We seek the pressure at which ZrSnSeS3 (P3m1) has a change in volume per atom of -3.53 % (tolerance 0.30 %). The change in volume per atom is calculated with LDA, using SIESTA. We may carry out runs at 1.5, 3, 4.5 and 6 GPa and at no intermediate or additional settings.

Run 1 at 3 GPa: -5.98 %. Since the result falls short of the target and one run gives no direction, we next try 6 GPa and obtain -9.95 %. A straight line through the last two runs reaches the target at about 1.1 GPa. The nearest available setting is 1.5 GPa, which gives -3.42 %. That lies within the tolerance, and the search is complete after three runs.